### The volume per atom of Li4GeO4 (P-1) as a function of biaxial strain in the (001) plane

To establish the biaxial strain in the (001) plane that gives Li4GeO4 (P-1) a volume per atom of 9.669 Å³, within 0.030 Å³, a series of PBEsol calculations is run in VASP. Calculations are available only at -2, -1, 0, +1 and +2 %.

A first calculation at +1 % yields 9.948 Å³. Because stretching a crystal usually gives it more volume, a value that is too high points to 0 % as the next setting. This run gives 9.810 Å³.

A straight line through the last two runs reaches the target at about -1.0 %. The nearest available setting lies at -1 %, where the result is 9.675 Å³. The value is thus close enough to the target of 9.669 Å³, and the search concludes.